The task is to find, among 10 crystals that contain iron, a crystal whose density of states near the Fermi level is 0.898 states/eV per atom. A deviation of 0.050 states/eV per atom is allowed. The calculations use PBEsol in Quantum ESPRESSO, one crystal after another. Structure relaxation was done earlier, with PBE. The mean atomic mass is known in advance for each crystal. Here are the values.

```
candidate,structure,mean atomic mass (u)
FeBC,P6_3mc,26.2
Ba2NbFeO6,Amm2,51.9
MnFeNi6,P4/mmm,57.9
FeNi5,P-3m1,58.2
FeNiPt2,P4/mmm,126.2
La2TiFeO6,P4/mmm,47.8
FeCo,WC type,57.4
FeSb2,Pnnm,99.8
Fe2Pd,Fmmm,72.7
Fe2Ni3Pd2Ru,Pmm2,75.2
```

To choose, we look at earlier results for crystals that contain iron. There, a higher density of states near the Fermi level mostly goes with a higher mean atomic mass. The search begins with FeBC, which gives 0.420 states/eV per atom. The value falls short of the target. Next is Ba2NbFeO6, with a higher mean atomic mass, namely 51.9 u. The calculation gives 0.225 states/eV per atom. The value for Ba2NbFeO6 went away from the target. The mean atomic mass is clearly not the only factor. The search continues. We are too low. A crystal with a higher mean atomic mass should help. FeSb2 has 99.8 u and gives 0.901 states/eV per atom. This is the crystal sought. We found it after three runs.